This search runs through 12 crystals that contain zinc to find a band gap of 2.6 eV, allowing 0.2 eV. Calculations with mBJ in VASP are done for one crystal at a time. The crystal structures were relaxed beforehand with PBEsol.

The table gives the known mean atomic mass for every candidate.

```
candidate    structure  mean atomic mass (u)
Na2ZnSnO4          P-1                  36.8
Zn2CdS3           P3m1                  56.6
Zn2Cd3Se2S3        R3m                  72.2
MgZnSiO4          Imma                  26.0
ZnPb3Se4          R-3m                 125.4
ZnHgSe2            R3m                 106.0
Zn3TeN4         Pmn2_1                  47.5
MgZnW2O8            P2                  48.8
ZnCdGeO4        Pmc2_1                  44.9
ScZn2Al3O8        R-3m                  27.5
Mg3Zn3W2N8          Pm                  46.8
Mg3ZnS4           Cmmm                  33.3
```

The choice is guided by earlier results for crystals that contain zinc. In these, a higher mean atomic mass mostly accompanies a smaller band gap. The search starts with Zn2CdS3, which gives 3.0 eV. This is too high, so a crystal with a higher mean atomic mass is next: Zn2Cd3Se2S3, with 72.2 u. It gives 2.6 eV. This crystal fulfils the condition. The search ends after two runs.